PET-OMat-S calculations in UPET 0.3.1 are used to find the strain along [0001] under uniaxial stress at which LiTaO3 (R3c) has a volume per atom of 10.865 Å³, to within 0.007 Å³. The available settings are -1.6, -0.8, 0, +0.8 and +1.6 %, and no runs can be made at other values.

At 0 % the calculation gives 10.826 Å³.

So far the result is too low. Because stretching a crystal usually gives it more volume, the search moves to +0.8 %. The result there is 10.865 Å³. That is near enough to 10.865 Å³, so the search ends after two runs.